At what share of As replaced by P does K2NaAlAs2 (Ibam) get a volume per atom of 27.4 Å³, within 0.1 Å³? Calculations with PBE in the unnamed plane-wave code answer that. The available runs are at 0, 25, 50, 75 and 100 %, and computing at any other setting was not possible.

At 0 %, the first calculation comes out at 28.0 Å³. With the first run at the end of the range already too high, the search could only move one way. Running 50 % gave 26.9 Å³.

From a linear estimate through the last two runs, the target should be near 27 %. The closest available setting, 25 %, gives 27.4 Å³. Close enough: the result is within tolerance, and three runs were needed in total.